# Tuning the mean nearest-neighbour distance of ZnTe (zinc blende) by strain along [110] under uniaxial stress

Goal: find the strain along [110] under uniaxial stress that brings the mean nearest-neighbour distance of ZnTe (zinc blende) to 2.6288 Å within 0.0003 Å, using PBEsol calculations in VASP. The settings open to me are -2.4, -1.2, 0, +1.2 and +2.4 %. Nothing in between can be run.

At 0 % the result is 2.6278 Å.

It is known that stretching a crystal usually moves its atoms apart. The value I have is too low, so I stepped to +1.2 % on the appropriate side and obtained 2.6287 Å. That is within tolerance, so I stopped there.